One candidate at a time, the mean nearest-neighbour distance of 10 crystals of space group Pmm2 is calculated with PET-MAD-S 1.6 in UPET until one comes to 2.53 Å, within 0.03 Å.

The mean atomic mass of each candidate is already known and is listed below.

| candidate | mean atomic mass (u) |
|---|---|
| GaIn3As2N2 | 74 |
| Sr2Li2AsP | 49 |
| In2B2AsP3 | 52 |
| Ta3VO10 | 54 |
| Hf3SiO8 | 58 |
| ZnSiSbP | 62 |
| Ag6SiSb | 100 |
| LaPt2SiGe | 126 |
| GaIn5SbP5 | 77 |
| Nb2O5 | 38 |

Earlier results for crystals of space group Pmm2 show that those with a higher mean atomic mass mostly have a larger mean nearest-neighbour distance. This guides the choice.

Run 1 is Nb2O5. Its mean nearest-neighbour distance is 1.91 Å.

The value is below the target, so GaIn5SbP5 comes next. Its mean atomic mass, 77 u, is higher, and its result is 2.54 Å.

This is the crystal that was looked for, after two runs.